Search among crystals that contain aluminium for a given minimum direct gap

Among 10 crystals that contain aluminium, one with a minimum direct gap of 2.9 eV within 0.1 eV is sought. HSE06 calculations in VASP 6.6.1, one candidate at a time.

Earlier calculations give the volume per atom of each candidate:

```
candidate    structure  volume per atom (Å³)
La2AlInO6          R-3                  12.4
AlBPN             P3m1                  11.4
Al2Ru             Fddd                  13.6
NaAlHg2S4        I-42m                  24.3
LaAlAg2O4         C2/m                  15.0
AlGa2InAs4        Amm2                  24.1
Al2Ga4As3P3       P3m1                  21.6
Al4CN2O          I-42m                  10.8
NbAlO4        P2_12_12                  10.1
Zn2AlPN4           I-4                  10.4
```

Among crystals that contain aluminium, those with a larger volume per atom have mostly had a smaller minimum direct gap in earlier results, which guides the search.

1. The first candidate, NbAlO4, gives 4.2 eV.
2. The value is above the target, so the next candidate has a larger volume per atom. This is LaAlAg2O4 (15.0 Å³), which gives 2.9 eV.

Close enough to 2.9 eV, so this is the crystal sought.